### Share of Al replaced by Ga required for a target refractive index in MgAl2O4 (R3m)

Target: a refractive index of 1.85 for MgAl2O4 (R3m), to within 0.01. Variable: share of Al replaced by Ga. Calculations: EV93, VASP. The calculations used structures previously relaxed with r2SCAN. Calculations are available only at 0, 25, 50, 75 and 100 %.

The first run, at 25 %, gives 1.77.

The result lies below the target. To find out which way the value moves, a run at 50 % is made, giving 1.82.

The straight line through the previous two results meets the target at roughly 65 %, so the next run is at 75 %, the closest setting available. It gives 1.86.

The deviation from the target 1.85 is within the tolerance, so the search stops here.